## Selecting from crystals of space group Cmcm that contain phosphorus by formation energy

Exercise: which of 13 crystals of space group Cmcm that contain phosphorus has a formation energy of -0.58 eV/atom, within 0.09 eV/atom? The formation energy is calculated one candidate at a time with PBEsol in VASP. The mean nearest-neighbour distance of each candidate is known from earlier calculations and is listed below.

```
candidate  mean nearest-neighbour distance (Å)
CrPO4                                    1.607
K2AgP                                    2.873
CuHg2P                                   2.487
MgAgPO4                                  1.722
In2PbP2                                  2.572
Ca4SbPO                                  2.596
CaAgPO4                                  1.765
VPO4                                     1.607
FePO4                                    1.603
Hg2PbP2                                  2.571
SrAgPO4                                  1.792
GaIn2P3                                  2.443
NbP                                      2.479
```

The choice is guided by a trend seen in earlier results for crystals of space group Cmcm that contain phosphorus: a larger mean nearest-neighbour distance mostly comes with a higher formation energy.

The first run concerns VPO4 and gives -2.31 eV/atom. This is too low, so a crystal with a larger mean nearest-neighbour distance is tried next: GaIn2P3, whose mean nearest-neighbour distance is 2.443 Å. It gives 0.02 eV/atom. This result is too high. A crystal with a smaller mean nearest-neighbour distance is tried next. That is SrAgPO4, with a mean nearest-neighbour distance of 1.792 Å. It gives -2.23 eV/atom. The search stops here after three runs. The rule and the data collected up to this point place the mean nearest-neighbour distance of the wanted crystal between 1.792 Å and 2.443 Å, and none of the remaining candidates falls in that range. Of all results, GaIn2P3's value of 0.02 eV/atom came closest.